Which of the crystals of space group I-4 has the target band gap?

Using PBE in Quantum ESPRESSO 7.5, we go through 12 crystals of space group I-4 one by one, looking for a band gap of 4.086 eV within 0.200 eV. For the structures, we relied on a prior relaxation with PBEsol. Below is the mean atomic mass for all candidates, known before the search starts.

```
candidate   mean atomic mass (u)
Mg2SiSnN4                   31.4
Cd4HgSe5                   104.5
Cu2ZnSnS4                   54.9
HfSnSe4                    102.2
Cd4HgTe5                   128.8
AlNO4                       17.5
Cd4HgS5                     81.1
TlGe2BiN4                   76.8
VBS4                        31.7
LiLaW2Se8                   95.4
SrCaSnPbO6                  55.0
NaLiAsPN4                   24.0
```

Among crystals of space group I-4, a higher mean atomic mass has mostly gone with a smaller band gap in earlier results. We use that to guide the choice.

To start, we calculate AlNO4 and get 5.946 eV. The value lies above the target, and Cu2ZnSnS4, whose mean atomic mass of 54.9 u is higher, is tried next. The result is 0.171 eV. A linear estimate based on the last two results gives a mean atomic mass of roughly 29.5 u. Among those left, Mg2SiSnN4 is closest at 31.4 u. Its result is 2.187 eV. That is too low, so a crystal with a lower mean atomic mass is next: NaLiAsPN4, whose mean atomic mass is 24.0 u. It gives 4.027 eV. That matches the target of 4.086 eV, and the search ends after four runs.